### Finding the pressure that gives PbTe (rock salt) a specified Debye temperature

At which pressure does the Debye temperature of PbTe (rock salt) come to 190 K, within 1 K? Calculations with PBEsol, carried out in VASP, are used to answer this. A run may be performed at each of the settings 0, 1, 2 and 3 GPa, but at no other setting.

The first run, at 0 GPa, gives 186 K.

The first run, at the extreme setting, gave a value that was too low, which leaves only one direction open. The run at 1 GPa comes next and yields 190 K. The result at 1 GPa, 190 K, lies within the tolerance. The search therefore ends after two runs.